Identifying a crystal with a given maximum atomic spin moment among films that contain iron

We search 13 films that contain iron for one with a maximum atomic spin moment of 2.38 μB to within 0.07 μB. Candidates are calculated one after another using revPBE in GPAW. Prior to these calculations, the structures were relaxed with PBEsol. As a starting point, the table below gives the density of states near the Fermi level of each candidate, taken from earlier calculations.

| candidate | crystal structure | film | DOS within 0.2 eV of the Fermi level (states/eV per atom) |
|---|---|---|---|
| FeB(001) | Pnma | 5.9 Å | 0.585 |
| Fe2As(001) | P4/nmm | 5.8 Å | 0.711 |
| Fe2B(101) | I4/mcm | 8.0 Å | 0.761 |
| MnFe3B4(001) | – | 8 Å, Mn at the surface | 0.602 |
| FeCo3(11-20) | P-6m2 | 3.7 Å | 1.135 |
| Fe4Co(100) | – | 11 Å, Fe at the surface | 0.754 |
| FeO(101) | P4_2/mmc | 4.8 Å | 0.544 |
| FeRh(110) | – | 10 Å, Fe at the surface | 0.847 |
| Mn2Fe3Rh5(110) | – | 10 Å, Mn at the surface | 0.945 |
| Fe3NiB4(001) | – | 8 Å, Ni at the surface | 0.651 |
| Cd3Fe2O5(001) | – | 12 Å, Fe at the surface | 0.836 |
| Fe2Co5(100) | C2/m | 4.1 Å | 0.936 |
| Fe3CoB4(001) | – | 8 Å, Co at the surface | 0.677 |

Earlier results for films that contain iron show a tendency for the maximum atomic spin moment to be larger when the density of states near the Fermi level is higher. This is used to guide the selection.

The search begins with Fe3NiB4(001). Its maximum atomic spin moment is 1.78 μB.

The result lies below the target. Moving to a higher density of states near the Fermi level, we calculate Cd3Fe2O5(001) (density of states near the Fermi level 0.836 states/eV per atom) and find 3.54 μB.

From the last two results, a linear estimate suggests a density of states near the Fermi level of about 0.714 states/eV per atom. We therefore calculate Fe2As(001), whose density of states near the Fermi level of 0.711 states/eV per atom is the closest left, and obtain 2.39 μB.

No further crystals need to be examined, since this one meets the target within the tolerance.